The task is to find, among 11 crystals of four elements, one with a minimum direct gap within 0.100 eV of 0.835 eV. Each candidate requires a separate r2SCAN+SOC calculation in the unnamed plane-wave code. The atomic positions and cell shapes come from an earlier relaxation with PBEsol.

The following table gives the known mean atomic mass of all candidates.

| candidate | structure | mean atomic mass (u) |
|---|---|---|
| Cd3HgTe3S | Pmm2 | 119.08 |
| Zn3HgTe3S | Pmm2 | 101.45 |
| La2ScInO6 | P2_1/c | 53.36 |
| YSc2InN4 | I-4m2 | 43.71 |
| Sr3Zr2TiO9 | Cmmm | 42.48 |
| MgZnAsF | P3m1 | 45.90 |
| YAl2InN4 | I-4m2 | 39.21 |
| YGa2InN4 | I-4m2 | 49.90 |
| AlIn2SbP2 | Imm2 | 73.39 |
| Mg3Cd3SeS5 | Pmm2 | 54.12 |
| ZrHfTi2O8 | Pmm2 | 41.12 |

The choice is guided by earlier results for crystals of four elements, in which a higher mean atomic mass was mostly accompanied by a smaller minimum direct gap.

The first run, on YAl2InN4, yields 1.637 eV.

The result exceeds the target. The next candidate has a higher mean atomic mass: La2ScInO6 (53.36 u), giving 4.857 eV.

Deviation: the result for La2ScInO6 lies further from the target, although its mean atomic mass suggested otherwise. The mean atomic mass is not decisive by itself. The search is continued. Since the value lies above the target, Cd3HgTe3S is chosen for its higher mean atomic mass of 119.08 u. It yields 0.378 eV.

Too low. Next: Zn3HgTe3S, with a lower mean atomic mass (101.45 u). Result: 0.819 eV.

The tolerance is met, and this crystal is the one looked for. The search took four runs.